Among 10 crystals of space group Amm2, the aim was to find one whose transverse speed of sound is 4.7 km/s, give or take 0.1 km/s. Each candidate was calculated in turn with MACE-MPA-0+D3(BJ), using MACE. The mean atomic mass of each candidate, which was already available, is shown in the table that follows.

\begin{tabular}{lr}
\hline
candidate & mean atomic mass (u) \\
\hline
Sr2ZrSnO6 & 48 \\
Ba3Ti2SnO9 & 51 \\
GaIn3As4 & 89 \\
K2PtIBr3 & 91 \\
MgSiP2O8 & 20 \\
Sr2ZrTiO6 & 41 \\
MgSiAs2O8 & 28 \\
GaIn3As3P & 84 \\
Mg3CdO4 & 31 \\
Ba3HfTi2O9 & 55 \\
\hline
\end{tabular}

Within crystals of space group Amm2, earlier results point to a lower transverse speed of sound for those with a higher mean atomic mass in most cases, so I used that as a guide.

1. First up was K2PtIBr3, at 1.3 km/s.
2. That is too low, so the next candidate had a lower mean atomic mass: MgSiP2O8, at 20 u. It gave 4.7 km/s.

This crystal fits the target, so no further candidates needed checking.